Finding the share of Si replaced by Sn that gives SiGe (zinc blende) the wanted maximum zone-centre vibration frequency

At which share of Si replaced by Sn does the maximum zone-centre vibration frequency of SiGe (zinc blende) reach 242.40 cm⁻¹, within 9.00 cm⁻¹? We answer this with HSE06 calculations in the unnamed plane-wave code. We can run the calculations only at 0, 25, 50, 75 and 100 %.

Our first run uses 50 % and returns 384.80 cm⁻¹. Since the value is too high and one point gives no direction, we add a run at 25 %, which yields 399.75 cm⁻¹. Since that step goes the wrong way, we try 100 %, on the other side, which gives 241.02 cm⁻¹. That is within the tolerance, so no further runs are needed. Exactly 242.40 cm⁻¹ would come at about 99.5 %, by interpolation between the runs.

The following table collects the runs described above in the order in which they were carried out.

| share replaced (%) | max. vibration at Γ (cm⁻¹) |
|---|---|
| 50 | 384.80 |
| 25 | 399.75 |
| 100 | 241.02 |